Using PBEsol in Quantum ESPRESSO 7.5, the thickness of a film with (110) faces was adjusted from run to run to bring the electron affinity of HgS (zinc blende) to 5.04 eV, within 0.02 eV. The available settings are limited to 6.2, 8.3, 10.4 and 12.5 Å.

The first run, at 8.3 Å, gives 4.86 eV.

As the result falls short of the target and one run cannot indicate the way to go, a further calculation is done at 12.5 Å, with a result of 5.13 eV.

With 8.3 Å and 12.5 Å on either side of the target, 10.4 Å is chosen in between, yielding 5.04 eV.

At 10.4 Å, with 5.04 eV, the target of 5.04 eV is met. The search took three runs.

Each run mentioned above appears in the table that follows, listed in the order in which it was carried out.

```
thickness (Å)  electron affinity (eV)
8.3                              4.86
12.5                             5.13
10.4                             5.04
```